### Searching crystals that contain tantalum for a target minimum direct gap

Among 11 crystals that contain tantalum, we search for one with a minimum direct gap of 3.0 eV within 0.1 eV. Candidates are computed one by one using PBEsol in VASP. For each candidate, the formation energy from earlier calculations is shown below.

| candidate | formation energy (eV/atom) |
|---|---|
| TaVO5 (P2_1/m) | -2.605 |
| Ta2PbBi2O9 (I4/mmm) | -2.142 |
| Sr3TaGa3Si2O14 (P321) | -2.768 |
| TaAlO4 (C2/c) | -2.989 |
| SrHfTa2O8 (Cm) | -3.113 |
| Ta2O5 (Cmmm) | -2.903 |
| TaNbBi2O8 (Pm) | -2.088 |
| Sr3TaIn3Si2O14 (P321) | -2.604 |
| ScTaPb2O6 (P4/mmm) | -2.414 |
| Hf2TaAlO8 (I-4) | -3.312 |
| TaAlO4 (P2_1) | -2.949 |

The choice of candidates relies on a trend from earlier results for crystals that contain tantalum: a higher formation energy mostly goes with a smaller minimum direct gap.

For Hf2TaAlO8, the first candidate, the calculated minimum direct gap is 3.7 eV.

Next is Ta2O5, whose formation energy of -2.903 eV/atom is higher. Its result is 2.7 eV.

Next comes TaAlO4 (C2/c), whose formation energy of -2.989 eV/atom is closest to the linear estimate of -3.026 eV/atom. Its result is 3.3 eV.

From a straight line through the two latest points, the target lies near a formation energy of -2.946 eV/atom. We calculate TaAlO4 (P2_1), at -2.949 eV/atom, and obtain 3.1 eV.

This crystal is the one sought, and the search ends after four runs.